Aim: among 12 films with (11-20) faces, find one with an ionisation energy of 6.016 eV, within 0.100 eV. Candidates are calculated one by one with HSE06@PBE in GPAW. The geometries used here were relaxed with PBE beforehand. Earlier calculations give the band gap of each candidate:

| candidate | crystal structure | film | band gap (eV) |
|---|---|---|---|
| SiPbC2(11-20) | P3m1 | 6.8 Å | 0.765 |
| Cd5SeS4(11-20) | R3m | 4.2 Å | 2.904 |
| Li3LaSeC(11-20) | P3m1 | 10.1 Å | 1.557 |
| Cd2TeS(11-20) | – | 8 Å, Te at the surface | 2.555 |
| CsNaCl2(11-20) | R-3m | 4.4 Å | 5.742 |
| Y2SO2(11-20) | P-3m1 | 7.6 Å | 3.725 |
| K2NaCl3(11-20) | P-3m1 | 6.5 Å | 5.366 |
| KYF4(11-20) | – | 8 Å, K at the surface | 8.447 |
| AlBiO3(11-20) | R3c | 10.8 Å | 3.558 |
| GeSnTeS(11-20) | R3m | 4.2 Å | 1.655 |
| La2WO6(11-20) | R-3 | 9.6 Å | 4.790 |
| SrPbTe2(11-20) | R-3m | 7.1 Å | 1.083 |

The choice is guided by earlier results for films with (11-20) faces: a larger band gap has mostly come with a higher ionisation energy. The search starts with AlBiO3(11-20), which gives 6.682 eV. To come down, the next choice is Cd2TeS(11-20), whose band gap of 2.555 eV is smaller. It gives 6.220 eV. Linear estimate: a band gap of about 2.112 eV. Nearest remaining candidate GeSnTeS(11-20) (1.655 eV), result 5.221 eV. Outcome: none. By the search rule and the results so far, the band gap should lie between 1.655 eV and 2.555 eV. No remaining candidate has a band gap in that interval. The nearest value came from Cd2TeS(11-20) (6.220 eV).